**On the biaxial strain in the (001) plane required for a chosen volume per atom in KFeSeS (Cc)**

Using VASP at the PBE level, we search for the biaxial strain in the (001) plane at which KFeSeS (Cc) attains a volume per atom of 27.272 Å³, to within 0.080 Å³. The settings considered here are limited to 0, +1.2, +2.4 and +3.6 %.

A first run is performed at +1.2 % and gives 26.744 Å³. The result to date is too low. It is established that stretching a crystal usually gives it more volume, so the search continues with +2.4 %, for which a value of 27.270 Å³ is obtained. Agreement with 27.272 Å³ is thus achieved within the tolerance, concluding the search after two runs.